# A wanted density for TaC (rock salt): finding the right share of Ta replaced by Mo

In this example, the share of Ta replaced by Mo is sought at which the density of TaC (rock salt) reaches 10.373 g/cm³, within 0.300 g/cm³. The question is answered by calculations with r2SCAN in GPAW. It should be kept in mind that runs are possible at 0, 25, 50, 75 and 100 % and at no other settings.

The search is started at 25 %, where 13.036 g/cm³ is obtained. Since the value is too high and the right direction is not yet known, a second run is made at 0 %. This gives 14.406 g/cm³. By a linear estimate through the last two points, about 74 % would be needed. The run is therefore made at 75 %, the nearest available setting, and gives 10.165 g/cm³. The difference from the target, 10.373 g/cm³, is now within the tolerance, so the search can be ended.

The runs are collected in the following table in the order in which they were carried out.

\begin{tabular}{lr}
\hline
share replaced (\%) & density (g/cm³) \\
\hline
25 & 13.036 \\
0 & 14.406 \\
75 & 10.165 \\
\hline
\end{tabular}